Using MACE-MPA-0 in MACE 0.3.16, we calculate the elastic constant C12 of 16 crystals that contain indium one by one until a value of 21 GPa, within 3 GPa, is found.

The volume per atom of each candidate is known from earlier calculations and is listed in the following table.

```
candidate          volume per atom (Å³)
YScIn2N4 (R-3m)                   13.06
V2InN (P6_3/mmc)                  12.90
In4BiSbP2 (R3m)                   31.96
Ti4In2CN (P-3m1)                  14.92
AlInS3 (R32)                      20.04
MgHfIn2O6 (P-3m1)                 13.00
Al3In2BN6 (P3m1)                  11.57
AlInSbP (P-4m2)                   27.72
InAu6Sn (P4/mmm)                  19.31
ScInO3 (R3)                       13.35
LiInAsCl (R3m)                    26.72
Al3InSbAs3 (R3m)                  26.25
In4Ag3 (I4/mmm)                   22.84
InCuO2 (P6_3/mmc)                 14.40
Ga2InBSb4 (P3m1)                  28.33
In7Cu4Sn (P-43m)                  22.07
```

The choice of the next candidate follows a tendency seen in earlier results for crystals that contain indium, where a larger volume per atom mostly goes with a lower elastic constant C12.

A first calculation for In7Cu4Sn yields 41 GPa.

Because this is too high, the search moves to In4Ag3, a crystal with a larger volume per atom of 22.84 Å³. Its result is 39 GPa.

The value exceeds the target, so we turn to a larger volume per atom and calculate LiInAsCl (26.72 Å³), which yields 22 GPa.

With this result, the crystal sought has been found, after three runs in total.